## Looking for the right Young's modulus among crystals that contain niobium

Among 12 crystals that contain niobium, the aim is one with a Young's modulus of 239.52 GPa, give or take 9.00 GPa. The Young's modulus is calculated with PET-OMAD-S in UPET for one candidate after another.

Previous calculations supply the mean nearest-neighbour distance for all of the candidates, collected here.

| candidate | structure | mean nearest-neighbour distance (Å) |
|---|---|---|
| NbVBC | R3m | 2.14 |
| ZrTaNbSi6 | P2 | 2.58 |
| Nb4CN2 | I4/mmm | 2.15 |
| Zr2Ti2NbN5 | Immm | 2.17 |
| TiNbMo2 | Heusler | 2.74 |
| TaNb5As6 | P-6m2 | 2.61 |
| Nb5Pt3Si8 | Pm | 2.48 |
| Ta3Nb2N5 | Amm2 | 2.21 |
| HfTiNb2C2N2 | P3m1 | 2.19 |
| Nb3Zn4W3 | Amm2 | 2.47 |
| Ta2NbRu3 | P4/mmm | 2.68 |
| Ti2Nb2CN3 | Pmmm | 2.14 |

Previous results offer a hint for crystals that contain niobium: where the mean nearest-neighbour distance is larger, the Young's modulus is mostly lower. A calculation for TiNbMo2 opens the search and yields 99.20 GPa. To bring the value up, a crystal with a smaller mean nearest-neighbour distance is chosen: Nb3Zn4W3, at 2.47 Å. It gives 185.64 GPa. Below the target, then. Next in line is Ta3Nb2N5, chosen for its smaller mean nearest-neighbour distance of 2.21 Å, and it gives 487.21 GPa. After three runs, the search ends without a match. Judging by the results so far and the rule that steered the search, the crystal being sought should have a mean nearest-neighbour distance between 2.21 Å and 2.47 Å, yet none of the untried candidates falls in that range. The nearest result came from Nb3Zn4W3, at 185.64 GPa.